A band gap of 0.9 eV, within 0.1 eV, is the target for a search among 12 crystals that contain aluminium. Each candidate is calculated in turn with PBE+D3(BJ) in GPAW.

Values of mean nearest-neighbour distance from earlier calculations are available for all candidates. They are given below.

```
candidate,structure,mean nearest-neighbour distance (Å)
Al3Cu,P-3m1,2.640
AlGa2InTe4,P3m1,2.635
AlIn3As2P2,Pmm2,2.514
GaAlP2,P3m1,2.366
AlBSbAs,R3m,2.229
AlGaS3,Pmn2_1,2.235
AlN,wurtzite,1.893
AlGaO3,Pmn2_1,1.763
Al5Ga3Te3Se3S2,Pm,2.464
Al3As2P,I-4m2,2.415
AlGaTe2,P3m1,2.581
AlGa2In5Te3Se5,Pm,2.619
```

Among crystals that contain aluminium, a larger mean nearest-neighbour distance has mostly gone with a smaller band gap in earlier results. The choice of candidate is guided by this. A value of 1.4 eV is calculated for the first candidate, Al3As2P. With the result too high, AlIn3As2P2 is calculated next, as its mean nearest-neighbour distance of 2.514 Å is larger. The value obtained is 0.6 eV. From a straight line through the two most recent points, a mean nearest-neighbour distance of about 2.477 Å is expected to meet the target. Among those left, Al5Ga3Te3Se3S2 (2.464 Å) is nearest, and its result is 0.9 eV. This is the crystal that was looked for. The search is concluded after three runs.